**Tuning the minimum direct gap of PtS (P4_2/mmc) by adjusting the strain along [001] under uniaxial stress**

Our target is a minimum direct gap of 0.233 eV for PtS (P4_2/mmc), within 0.006 eV, and the setting to vary is the strain along [001] under uniaxial stress. Each run is an optB88-vdW calculation in VASP. Any answer has to come from a short list, since runs are available at -0.5, 0, +0.5 and +1 % and nowhere in between.

At 0 %, the starting point, the result is 0.278 eV. This is above the target, but one run alone cannot say in which direction to move. A second run at +1 % gives 0.215 eV.

On a straight line through the last two points, the target falls at about +0.71 %. The closest setting we can use is +0.5 %, and it yields 0.247 eV. Neither +0.5 % nor +1 % will do, although the target of 0.233 eV sits between their results. These are neighbouring settings, so nothing in between is available. The best that can be offered is +0.5 %, at 0.247 eV, while a linear estimate places the ideal setting near +0.72 %.